Looking through crystals of three elements for a given minimum direct gap

Let's find which of 12 crystals of three elements reaches a minimum direct gap of 0.5 eV, within 0.1 eV. The minimum direct gap of each candidate comes from r2SCAN in the unnamed code, one at a time. What we already know for every candidate is the mean atomic mass, listed here.

```
candidate          mean atomic mass (u)
FeRuS4 (P2/m)                     47.53
GaInO3 (P6_3/mmc)                 46.51
BaCd2Sb2 (P-3m1)                 121.13
LaRhO3 (Pnma)                     57.96
WMoO6 (Amm2)                      46.97
CaZnO2 (R-3m)                     34.36
InAgS2 (R-3m)                     71.70
CaTiO3 (R3c)                      27.19
Al2SbP (R3m)                      51.67
Sc3AlN4 (Cmmm)                    27.23
Mg3Al2N4 (C2/c)                   20.32
Na3V6N11 (P4bm)                   26.43
```

We can lean on what is known for crystals of three elements. There, those with a higher mean atomic mass have mostly shown a smaller minimum direct gap, and this guides the choice.

First we calculate GaInO3. The result is 2.5 eV. Since that's too high, we look for a higher mean atomic mass. For BaCd2Sb2 the mean atomic mass is 121.13 u, and the result is 0.3 eV. The result is below the target, so we pick a crystal with a lower mean atomic mass, namely InAgS2 at 71.70 u, and get 0.4 eV. This is close enough to the target of 0.5 eV, so the search can stop with this crystal.